Screening crystals that contain arsenic for a target band gap

The question here is which of 16 crystals that contain arsenic has a band gap of 2.16 eV, to within 0.05 eV. I calculated the band gap of the candidates one after another with HSE06@PBE, using GPAW. The structures used here had been relaxed with PBEsol in advance.

I list below the mean atomic mass of each candidate, which is known in advance.

```
candidate,structure,mean atomic mass (u)
Ga6SbAsP4,Pm,61.58
Al4GaAs2P3,P1,42.04
Al4Sb3As,P3m1,68.52
Al2BAs2P,I-4m2,40.93
AlIn4As2P3,Cm,72.90
Al4Ga2Sb3As3,Cm,69.79
In6AsP5,C222,76.56
Mg4AsNCl2,I-4m2,32.13
Ga6SbAsP4,Cm,61.58
Mg3As2,Pn-3m,44.55
B4Sb2AsP,P-42m,49.08
K4ZnAs2,R-3m,53.09
Cs4Si2As3P,Cm,84.35
Al2InAs2P,P3m1,58.27
ZnGeAs2,I-42d,71.96
Al4As3P,Pm,45.46
```

The choice of candidates was guided by earlier results for crystals that contain arsenic, in which a higher mean atomic mass was mostly accompanied by a smaller band gap.

I began with Ga6SbAsP4 (Pm) and found a band gap of 1.23 eV. With the result too low, I selected Mg4AsNCl2, which has a lower mean atomic mass of 32.13 u. It yielded 2.17 eV. This crystal is therefore the one I was looking for.